This memo records a search for the thickness of a film with (110) faces at which InN (zinc blende) reaches a band gap of 0.56 eV, give or take 0.02 eV. All runs use AM05 in SIESTA. Only the following settings can be run: 5.4, 8.9, 12.5 and 16.1 Å.

At 16.1 Å the result is 0.34 eV.

I began at one end of the available settings. The value was too low, so the only settings left to try were on one side, and I continued with 8.9 Å. It gave 0.56 eV. This is close enough to the target of 0.56 eV, and the search ends after two runs.